### Screening of single layers for a target ionisation energy

PBE calculations in PySCF 2.15.1 are used to identify, among 10 single layers, a crystal whose ionisation energy equals 5.18 eV within 0.09 eV. One candidate is calculated at a time. The crystal structures were not relaxed in these calculations but taken from a prior relaxation with r2SCAN. The band gap of each candidate, as known from earlier calculations, is listed in the following table.

| candidate | band gap (eV) |
|---|---|
| Bi2Sb4Te9 | 0.68 |
| Bi2Sb4Te6Se3 | 0.60 |
| Al3Se2S | 1.95 |
| InBr3 | 3.07 |
| InCl3 | 3.89 |
| SnSe2 | 0.84 |
| InI3 | 1.85 |
| Bi2Te3 | 0.90 |
| PtSe2 | 1.41 |
| PtSnS4 | 1.35 |

Earlier results for single layers show that a larger band gap mostly goes with a higher ionisation energy, and this trend is used to guide the choice of candidates.

1. InCl3 is calculated first and gives 8.17 eV.
2. A smaller band gap is sought next because the value is too high, and Bi2Sb4Te6Se3, with a band gap of 0.60 eV, gives 5.19 eV.

With this value, the target of 5.18 eV is reached, and this crystal was taken as the answer after two runs.